Calculations with PBEsol in Quantum ESPRESSO 7.5 tell us at which strain along [001] under uniaxial stress the volume per atom of Cu4AuPd3 (Pmm2) equals 13.32 Å³ within 0.01 Å³. Only the settings -3, -2, -1 and 0 % are available for a run, and the search stays within them.

At 0 %, the first calculation yields 13.35 Å³. The current result is too high. Since stretching a crystal usually gives it more volume, the next run moves to −1 %, which gives 13.31 Å³. With this value inside the tolerance, no further run is needed. An interpolation between the runs places exactly 13.32 Å³ at about −0.75 %.